## Finding the biaxial strain in the (001) plane that gives NaReO4 (I4_1/a) the wanted volume per atom

At which biaxial strain in the (001) plane does the volume per atom of NaReO4 (I4_1/a) reach 14.35 Å³, within 0.03 Å³? We answer this with PBEsol calculations in VASP. The workflow accepts only 0, +1.2, +2.4 and +3.6 % as settings, so the answer has to come from this list.

We start at 0 % and get 13.94 Å³.

The current value is too low. Physics tells us that stretching a crystal usually gives it more volume. On that basis we pick +1.2 % next and get 14.14 Å³.

Fitting a straight line to the last two runs puts the target near +2.5 %. We take +2.4 %, the closest setting, which yields 14.34 Å³.

That is within the tolerance, so no further runs are needed.

All runs from this page appear in the following table in the order in which they were made.

| strain (%) | volume per atom (Å³) |
|---|---|
| 0 | 13.94 |
| 1.2 | 14.14 |
| 2.4 | 14.34 |